# Selecting from films with (100) faces by ionisation energy

One at a time, 11 films with (100) faces are calculated with HSE06@PBE in GPAW until one has an ionisation energy of 5.951 eV, within 0.100 eV. All structures had first been relaxed, using PBE. The table lists the band gap of each candidate from earlier calculations.

```
candidate        crystal structure                     film  band gap (eV)
KMgSb(100)                  P4/nmm                   19.4 Å           1.59
Mg2ZnO3(100)                  C2/m                   19.2 Å           4.19
AlGa2P3(100)                  Imm2                   11.7 Å           1.95
Al2Ga3AsP4(100)               Imm2                    5.9 Å           1.14
SnSiO4(100)                      –    9 Å, O at the surface           3.59
Mg2HF3(100)                      –    9 Å, H at the surface           5.67
Cd2SnF6(100)                I4/mmm                    4.0 Å           3.01
CsClO3(100)                 Pmn2_1                   13.1 Å           6.55
Al3GaO6(100)                     –  12 Å, Ga at the surface           5.29
ZrGeO4(100)                   Cmmm                    6.6 Å           3.24
HfO2(100)                 P4_2/nmc                   12.6 Å           5.23
```

For films with (100) faces, earlier results link a larger band gap to a higher ionisation energy in most cases, which guides the choice of candidate.

The first result, for Cd2SnF6(100), is 6.859 eV.

The value is too high, so AlGa2P3(100) is tried next for its smaller band gap of 1.95 eV. It gives 5.928 eV.

This is the crystal that was looked for, and the search ends.